We have 11 crystals of space group R3m that contain carbon and want one with an elastic constant C33 of 122.36 GPa, allowing 10.00 GPa. Calculations with PET-OMAD-S in UPET are made for one candidate at a time.

Earlier calculations have already provided the formation energy for all candidates. They are collected in the following table.

```
candidate  formation energy (eV/atom)
GePb2C2                        0.8788
Ti3VC2N2                      -1.3257
TiWCN                         -0.8195
In2CS                          0.2572
TiWSiC                        -0.4648
Si6SnC                         0.2390
Hf3VC2N2                      -1.3148
Ge4SnPb4C                      0.5567
HfTaVC2                       -0.6149
HfNbSiC                       -0.6691
Zr3VC2N2                      -1.2743
```

We let earlier results for crystals of space group R3m that contain carbon guide the choice. In those, a higher formation energy mostly came with a lower elastic constant C33.

Starting with Ge4SnPb4C, we obtain 87.01 GPa.

Too low, then, and so the next candidate should have a lower formation energy. We take In2CS (0.2572 eV/atom) and find 126.60 GPa.

The search is finished, since this crystal comes close enough to 122.36 GPa. It took two runs.